The question is at which biaxial strain in the (001) plane the band gap of KInP2S7 (C2) reaches 3.103 eV, within 0.006 eV. I answer it with HSE06@PBE calculations in GPAW 26.7.0. The crystal structures were relaxed beforehand with PBEsol. The protocol allows runs at -2.25, -1.5, -0.75 and 0 % and at no other settings.

At −1.5 %, the first calculation yields 3.079 eV.

The result falls short of the target. To see which way to move, I make a second run at −2.25 %, which gives 2.949 eV.

That was the wrong direction. Next I take −0.75 %, on the other side, with a result of 3.107 eV.

This is close enough to 3.103 eV, so no further run is needed.

Interpolating between the runs, I would expect exactly 3.103 eV at about −0.857 %.